**Setting the band gap of V2ZnO6 (C2/m) by biaxial strain in the (001) plane**

This memo records a search for the biaxial strain in the (001) plane at which V2ZnO6 (C2/m) has a band gap of 2.316 eV, within 0.007 eV, using PBEsol in GPAW. The accessible settings are limited to -2.4, -1.6, -0.8 and 0 %.

Run 1 at -1.6 %: 2.286 eV. Since the result falls short of the target and a single point gives no direction, a probe at -0.8 % follows. It returns 2.227 eV. Wrong direction. Next: -2.4 %, on the opposite side. Result: 2.314 eV. The target of 2.316 eV is met at -2.4 %, with 2.314 eV.